At which biaxial strain in the (010) plane does the volume per atom of HfTiSi2Ge2 (F222) reach 16.40 Å³, within 0.04 Å³? Calculations with PBEsol in CP2K 2026.2 answer this. The available settings are limited to -1.6, -0.8, 0, +0.8 and +1.6 %.

At 0 % the result is 15.98 Å³. The current value is too low. It is known that stretching a crystal usually gives it more volume. The next setting is therefore +0.8 %, giving 16.20 Å³.

A linear estimate through the last two results gives about +1.53 %. Nearest available is +1.6 %: 16.42 Å³. That is close enough to the target, so the search stops here.